### Search for the strain along [100] under uniaxial stress that sets the volume per atom of Al7Ni (Cmmm)

Using PBE in SIESTA, runs at several settings of the strain along [100] under uniaxial stress are made until the volume per atom of Al7Ni (Cmmm) lies within 0.005 Å³ of 15.259 Å³. The available settings are limited to -3, -2, -1 and 0 %.

The first run, at 0 %, gives 15.332 Å³. The value so far is too high. Since stretching a crystal usually gives it more volume, the next setting is -2 %, which gives 15.240 Å³.

With the target bracketed by the runs at -2 % and 0 %, the next setting is -1 %, which gives 15.261 Å³. This meets the target of 15.259 Å³ within the tolerance, and no further runs are needed.